Picking a crystal by its effective electron mass from crystals that contain tungsten

The goal is an effective electron mass of 0.954 mₑ, to within 0.060 mₑ, among 15 crystals that contain tungsten. Candidates are calculated one after another with PBE in the unnamed code. Previous calculations provide the band gap for each candidate, shown in the table.

```
candidate          band gap (eV)
WO3 (P6/mmm)                 0.7
WMoPb2O8 (I-4)               3.0
MgWO4 (I4_1/amd)             4.5
Ca2CrWO8 (I-4m2)             2.8
WPbO4 (I4_1/amd)             3.8
W2TeO9 (Cm)                  1.4
TiWO5 (Pmma)                 0.5
MgZn2WO6 (I4/m)              1.6
WSnO5 (I4mm)                 2.0
CsScWMoO8 (P3m1)             3.8
AlGaWO6 (P-42_1m)            1.4
ZrWO5 (Pmm2)                 1.3
WSnO5 (Pmm2)                 0.9
Na2WO4 (Cmcm)                4.5
HfWO5 (I4mm)                 1.6
```

Among crystals that contain tungsten, a larger band gap has mostly gone with a larger effective electron mass in earlier results, and the search uses this.

First run: MgWO4, giving 1.814 mₑ. Above the target. Next is Ca2CrWO8, whose band gap is smaller at 2.8 eV, with a result of 2.269 mₑ. Against the rule of thumb, the value for Ca2CrWO8 is further from the target. The band gap is clearly not the whole story. Since that is too high, TiWO5, with a smaller band gap of 0.5 eV, is next. Result: 0.469 mₑ. From the last two results, a linear estimate puts the target near a band gap of 1.1 eV. The next candidate is therefore ZrWO5, with 1.3 eV. It gives 0.674 mₑ. A straight line through the last two results gives a target band gap of about 2.4 eV. WSnO5 (I4mm), at 2.0 eV, is the closest one left and yields 0.996 mₑ. This is the crystal that was looked for. Total: five runs.